A density of 13.024 g/cm³, to within 0.200 g/cm³, is sought among 12 crystals of space group Pmn2_1. One candidate at a time is calculated with PET-OMat-S in UPET. Each candidate is listed with its mean atomic mass, which is known beforehand.

| candidate | mean atomic mass (u) |
|---|---|
| CdGeB2C | 43.73 |
| AlBN2 | 16.45 |
| SnSiO4 | 35.13 |
| InHO2 | 36.96 |
| MoSiGe | 65.55 |
| Pd2GeSn | 101.05 |
| MnFeP2 | 43.18 |
| Zn3WN4 | 54.50 |
| GaCoAgSb | 89.57 |
| NbVO5 | 31.98 |
| Ga4CuAu | 89.90 |
| PtIrSiGe | 122.00 |

Among crystals of space group Pmn2_1, those with a higher mean atomic mass have mostly been found to have a higher density as well. The choice is guided accordingly.

For Pd2GeSn, the first candidate, a density of 9.212 g/cm³ is calculated. The value falls short of the target. Next, PtIrSiGe is chosen for its higher mean atomic mass (122.00 u), and 12.980 g/cm³ is obtained. This is the crystal that was sought, and the search ends after two runs.